The search covers 11 crystals that contain gallium, looking for a transverse speed of sound of 2.76 km/s give or take 0.03 km/s. Each candidate is calculated in turn, with PET-OMat-S in UPET 0.3.1. Below are the candidates and their already known mean atomic mass.

```
candidate     structure  mean atomic mass (u)
AlGa5Sb6             Cm                  92.2
Mg4GaInAg2S8       Amm2                  47.1
GaIn3S6              R3                  60.7
Ga6Sb3As2P         P31m                  80.4
Ga2SbAs          Pmn2_1                  84.0
Ta2GaFe3       P6_3/mmc                  99.9
Ga4In4Sb5As3       Pmm2                  98.2
YSc3GaN5             Cm                  36.4
Ga3In4Sb7           R3m                 108.6
TiCr2Ga5         I4/mmm                  62.6
Sc4GaPt3           R-3m                 104.3
```

Earlier results suggest a rule for crystals that contain gallium. Those with a higher mean atomic mass mostly show a lower transverse speed of sound, and the next candidate is picked accordingly.

Ga6Sb3As2P is calculated first and gives 2.47 km/s.

Below the target, so the search moves to a lower mean atomic mass. TiCr2Ga5, with 62.6 u, gives 2.77 km/s.

This is the crystal that was looked for, so the search ends here.